# Finding the pressure that gives BaS (rock salt) the lattice parameter a I want

To find the pressure at which BaS (rock salt) has a lattice parameter a of 6.419 Å (within 0.006 Å), I ran a series of r2SCAN calculations with VASP. The choice is restricted to 0, 1, 2 and 3 GPa, since those are the only settings at which runs can be made.

The first run, at 2 GPa, gives 6.335 Å. Because pressure usually shortens the lattice parameters, a result that is too low points toward 0 GPa. Running that setting gives 6.422 Å. That is within the tolerance of the target, so the search stops here. An interpolation between the calculated points places exactly 6.419 Å at about 0.07 GPa.